We want to find, among 8 crystals that contain selenium, one with a band gap of 0.71 eV give or take 0.04 eV. Each candidate is calculated in turn using VASP with r2SCAN+D4. Structure relaxation was done in an earlier step, using PBE+D3(BJ).

Each candidate's mean atomic mass is available from the outset and is listed below.

| candidate | structure | mean atomic mass (u) |
|---|---|---|
| Sb4Te3Se3 | C2/m | 110.68 |
| AlInSeS | Pm | 63.21 |
| InBiTeSe2 | R3m | 121.87 |
| Bi2Sb4Te3Se6 | C2/m | 117.44 |
| As2Se3 | Pnma | 77.35 |
| Ga3InSe4 | P3m1 | 79.98 |
| Bi3Sb3Te6SeS2 | Cm | 126.73 |
| GaSe | P6_3mc | 74.35 |

Earlier results for crystals that contain selenium show that those with a higher mean atomic mass mostly have a smaller band gap. This guides which candidate to try next.

For Sb4Te3Se3, the first candidate, we get 0.00 eV.

That is too low, so we move to a crystal with a lower mean atomic mass: As2Se3, at 77.35 u. It gives 0.73 eV.

This crystal meets the target within the tolerance. The search took two runs in total.